Runs with PBEsol in VASP are used to find the biaxial strain in its plane at which TaWS4 (single layer) reaches a density of states near the Fermi level of 0.390 states/eV per atom. A deviation of up to 0.005 states/eV per atom is accepted. These calculations start from structures relaxed with PBE. Calculations are available only at -3, -1.5, 0, +1.5 and +3 %.

At −1.5 %, the first run gives 0.445 states/eV per atom. This is above the target. A second point is needed to see the trend. At +1.5 % the value is 0.392 states/eV per atom. The target of 0.390 states/eV per atom is reached within the tolerance. The search ends after two runs.